Out of 12 crystals of two elements we seek one whose product of resistivity and mean free path is 16.0 ×10⁻¹⁶ Ω m² to within 0.9 ×10⁻¹⁶ Ω m², computing the product of resistivity and mean free path for one candidate at a time with PBE+D3(BJ) in VASP.

Before the search starts, the volume per atom of the candidates is already available from earlier calculations. The values are collected here.

| candidate | structure | volume per atom (Å³) |
|---|---|---|
| LuAu | CsCl type | 21.3 |
| InBi | P4/nmm | 29.5 |
| AgAu | P4/mmm | 17.0 |
| MgAg | CsCl type | 17.4 |
| NbTe2 | CdI2 type | 25.0 |
| TiSe2 | CdI2 type | 20.5 |
| BiI2 | I4/mmm | 33.6 |
| TaO2 | R3m | 12.4 |
| GaAg | WC type | 16.8 |
| TiTe2 | CdI2 type | 25.1 |
| LuH2 | fluorite | 10.2 |
| TiS2 | CdI2 type | 17.9 |

Earlier results for crystals of two elements show that those with a larger volume per atom mostly have a larger product of resistivity and mean free path. This guides the choice of the next candidate. The first run is for BiI2 and gives 20.5 ×10⁻¹⁶ Ω m². Since the value is too high, the next crystal should have a smaller volume per atom. The choice is InBi, at 29.5 Å³, and it yields 29.1 ×10⁻¹⁶ Ω m². InBi takes the value further from the target, not closer, which shows that the volume per atom is only part of the picture. The search carries on. Because the last result exceeds the target, NbTe2 is taken next for its smaller volume per atom of 25.0 Å³. Its result is 15.5 ×10⁻¹⁶ Ω m². This value satisfies the tolerance, and the search among the crystals stops with this one.